# Search over biaxial strain in the (0001) plane for a chosen strain normal to the plane of Ga4In4Se7S (P3m1)

r2SCAN+D3(BJ) calculations in VASP 6.6.1 are used to find the biaxial strain in the (0001) plane at which Ga4In4Se7S (P3m1) has a strain normal to the plane of 0.71 %, to within 0.09 %. The available settings are -1.5, -0.75, +0.75 and +1.5 %, and no runs can be made at other values.

Run 1 at +0.75 % yields -0.41 %. The last result is too low, and a crystal that is stretched in a plane usually gets thinner across it. The next run therefore uses -1.5 % and gives 0.90 %. The target lies between the results at -1.5 % and +0.75 %, so the next run is at -0.75 %: 0.47 %. No available setting is within the tolerance. Between the neighbouring settings -1.5 % and -0.75 % the result passes 0.71 %, but neither value is near enough. -1.5 % is closer and gives 0.90 %. Drawing a straight line between the two results gives about -1.17 % as the crossing point.